**Selection of a crystal by band gap from crystals that contain germanium**

The target was a band gap of 3.5 eV, within 0.1 eV, among 12 crystals that contain germanium. Each candidate was calculated separately with PBE+D3 in CP2K. Before these calculations, all structures had been relaxed using PBEsol. The known values of mean atomic mass for the candidates were:

| candidate | mean atomic mass (u) |
|---|---|
| BaGe3SnO9 (P-6c2) | 44.14 |
| SiGe2Sn (I2_12_12_1) | 73.01 |
| Si3Ge5C2 (R3m) | 47.14 |
| Na2GeO3 (Cmc2_1) | 27.77 |
| SiGe5N8 (F-43m) | 35.95 |
| SiGeN2O (P2_1) | 28.95 |
| GeC (R-3m) | 42.32 |
| Zn4Si2GeSnN8 (P1) | 38.82 |
| Mg2SiGeN4 (Pc) | 25.67 |
| GeSn2C (Pmn2_1) | 80.52 |
| SiGeSn2O8 (Pmmm) | 38.84 |
| Li2GeO3 (Cmc2_1) | 22.42 |

Earlier results for crystals that contain germanium had shown that those with a higher mean atomic mass mostly had a smaller band gap. This guided the choice of candidates.

The first candidate, GeSn2C, gave a band gap of 0.0 eV. Since the value was below the target, the search moved to a lower mean atomic mass with Zn4Si2GeSnN8, at 38.82 u, which gave 2.1 eV. The value lay below the target. Li2GeO3, with a lower mean atomic mass of 22.42 u, was calculated next and gave 3.7 eV. From the last two results, a straight line gave a mean atomic mass of roughly 24.47 u for the target. Mg2SiGeN4, with 25.67 u, was nearest among those left and gave 3.5 eV. This crystal was the one sought, and no further candidates were examined.